WMoTe2Se2 (P-6m2): setting the mean nearest-neighbour distance by biaxial strain in the (0001) plane

We want to know at what biaxial strain in the (0001) plane the mean nearest-neighbour distance of WMoTe2Se2 (P-6m2) comes to 2.640 Å, give or take 0.001 Å. To find out, we run PBE+D3(BJ) in VASP 6.6.1. Calculations are limited to this set: -0.75, 0, +0.75 and +1.5 %.

Starting at 0 %, we obtain 2.630 Å. It helps to remember that stretching a crystal usually moves its atoms apart. Our value is too low, so +1.5 % is the next setting on the right side, and it gives 2.640 Å. That is close enough to 2.640 Å, and the search ends after two runs.